We now ask at which biaxial strain in the (001) plane the maximum zone-centre phonon frequency without LO shift of WSi2 (I4/mmm) reaches 419.8 cm⁻¹, to within 1.0 cm⁻¹, and we answer this with calculations using MACE-MPA-0 in MACE. Here the choice is limited: a run can be performed at -2.4, -1.6, -0.8 and 0 %, and at no other setting.

We begin at 0 %, where the calculation yields 407.3 cm⁻¹. The first run was made at one end of the range of settings, and its value came out too low. Only settings on one side of it are left to try, so we turn next to -1.6 %, which gives 420.2 cm⁻¹. This meets the target of 419.8 cm⁻¹ within the tolerance, which brings the search to an end.